## Screening single layers for a target ionisation energy

Which of 14 single layers has an ionisation energy of 6.67 eV, within 0.08 eV? We calculate the ionisation energy with HSE06 in VASP, one candidate at a time. The structures used here come from an earlier relaxation with r2SCAN.

We start from the band gap of each candidate, which earlier calculations provide. The values are collected below.

\begin{tabular}{lr}
\hline
candidate & band gap (eV) \\
\hline
CrClO & 3.40 \\
GaBi2SbTe6 & 0.78 \\
CrPS4 & 2.38 \\
HfTiSe4 & 0.69 \\
MgI2 & 4.63 \\
Bi2Sb4Te3Se6 & 1.12 \\
Cr2IBr3Cl2 & 2.97 \\
Ge2Sb2S5 & 0.98 \\
ZrHf2TiS8 & 1.66 \\
WSe2 & 2.00 \\
GeO & 3.32 \\
Pt2SnSe6 & 1.77 \\
HfSn3Se2S6 & 1.28 \\
BSb & 0.60 \\
\hline
\end{tabular}

Earlier results for single layers show that those with a larger band gap mostly have a higher ionisation energy. We use this to guide the choice.

1. First we calculate GaBi2SbTe6 and obtain 5.43 eV.
2. That is too low, so the next candidate should have a larger band gap: CrPS4, with 2.38 eV. It gives 6.64 eV.

That is close enough to the target of 6.67 eV, so the search ends with this crystal after two runs.